Using LDA in FLEUR MaX-R8.1, we look for the strain along [111] under uniaxial stress at which TiCo3 (Cu3Au type) has a Fermi velocity of 2.310 ×10⁵ m/s, give or take 0.010 ×10⁵ m/s. We took structures that had already been relaxed with PBEsol. We can only run the calculation at -1.5, -0.75, 0, +0.75 and +1.5 %.

To begin with, we calculate at 0 % and get 2.287 ×10⁵ m/s. The value is too low. With a single run we cannot yet tell the direction, so the next run is at +1.5 %, which gives 2.253 ×10⁵ m/s.

From a straight line through the two latest points, the target should lie near -1.01 %. At -0.75 %, the nearest available setting, we get 2.337 ×10⁵ m/s. This one does not resolve. The target, 2.310 ×10⁵ m/s, falls between the results for the neighbouring settings -0.75 % and 0 %, and both are outside the tolerance. 0 % is the closer of the two, giving 2.287 ×10⁵ m/s. A straight-line estimate places the target at about -0.35 %.

To keep things easy to follow, all runs are collected below in the order they were done.

```json
[
  {"strain (%)": 0, "mean Fermi velocity (×10⁵ m/s)": 2.287},
  {"strain (%)": 1.5, "mean Fermi velocity (×10⁵ m/s)": 2.253},
  {"strain (%)": -0.75, "mean Fermi velocity (×10⁵ m/s)": 2.337}
]
```